## Finding a crystal with a given mean nearest-neighbour distance among crystals of space group P3m1

This page records a search among 16 crystals of space group P3m1 for a mean nearest-neighbour distance of 2.1821 Å, with a tolerance of 0.0200 Å. Each candidate is calculated in turn with PET-OMAD-S in UPET.

The table below gives the mean atomic mass of each candidate, which is already known.

```
candidate    mean atomic mass (u)
AlB2P3                       23.6
Cu3TeSe2                     79.4
VGaC2                        36.2
GaInBAs3                     70.0
AlGa2As2P                    57.9
ZrTi2Ta2VC6                  56.0
Ga3InAs4                     78.0
MgTiAlInN4                   33.8
TaW2Mo3N6                    76.7
AlBAs2                       46.9
ZnHgS2                       82.5
MgSnPbSe3                    97.9
Ga5BP2N4                     39.8
HfSi2GeO8                    36.3
Si3Ge2SnC2                   46.5
Ga2InAs2P                    72.5
```

Previous results for crystals of space group P3m1 point to a trend: a higher mean atomic mass mostly comes with a larger mean nearest-neighbour distance. The search follows this trend. Starting with HfSi2GeO8, the result is 1.6751 Å. This is below the target, so we move to a crystal with a higher mean atomic mass, namely Ga2InAs2P (72.5 u), which gives 2.4403 Å. From a straight line through the last two results, the mean atomic mass we want is about 60.3 u. The nearest remaining candidate is AlGa2As2P (57.9 u), giving 2.4067 Å. This is above the target, so we move to a crystal with a lower mean atomic mass, namely Ga5BP2N4 (39.8 u), which gives 1.9231 Å. The last two results, taken on a straight line, reach the target at a mean atomic mass of approximately 49.5 u. The candidate closest to this value is AlBAs2 (46.9 u), for which the result is 2.1860 Å. That matches the target of 2.1821 Å, and the search stops after five runs.